Among 9 crystals of two elements, I search for a bulk modulus of 209 GPa within 7 GPa, using PBEsol+D3 in SIESTA for one candidate after another. Earlier calculations provide the volume per atom for each candidate, as follows.

```
candidate	volume per atom (Å³)
Si3N4 (I-43d)	9.61
MgTe (NiAs type)	25.78
MgI2 (CdI2 type)	33.18
BP (zinc blende)	11.68
MgCl2 (CdI2 type)	21.68
GaP (zinc blende)	20.20
ZnS (zinc blende)	19.14
ZnS (wurtzite)	18.74
ZnO (wurtzite)	11.66
```

In earlier results for crystals of two elements, the bulk modulus mostly falls as the volume per atom rises, so a larger volume per atom points to a lower bulk modulus. I picked candidates on that basis. The first candidate is MgTe, with a bulk modulus of 50 GPa. Since the value is below the target, I choose Si3N4, whose volume per atom is smaller at 9.61 Å³. Its result is 252 GPa. A straight line through the last two results puts the target at a volume per atom of about 13.05 Å³. Of the remaining candidates, BP comes nearest (11.68 Å³), and it gives 163 GPa. A linear estimate from the last two results points to a volume per atom near 10.61 Å³. The closest remaining candidate is ZnO (wurtzite), at 11.66 Å³, which gives 169 GPa. I am ending the search without a match. From the results so far and the rule that guided the search, the crystal I want should have a volume per atom between 9.61 Å³ and 11.66 Å³, but none of the untried candidates falls in that range. The closest result was that of ZnO (wurtzite), at 169 GPa.